We want to find the pressure at which the lattice parameter c of ScInN2 (P4/mmm) comes to 4.638 Å, to within 0.002 Å, and use PBE calculations in Quantum ESPRESSO for this purpose. We cannot choose the setting freely, because runs are possible only at 0, 1.5, 3 and 4.5 GPa.

We start at 0 GPa and obtain 4.653 Å.
As pressure usually shortens the lattice parameters, and the present value is too high, the search moves towards 1.5 GPa. With this setting we obtain 4.639 Å.
The result therefore meets the target of 4.638 Å within the tolerance, and we end the search.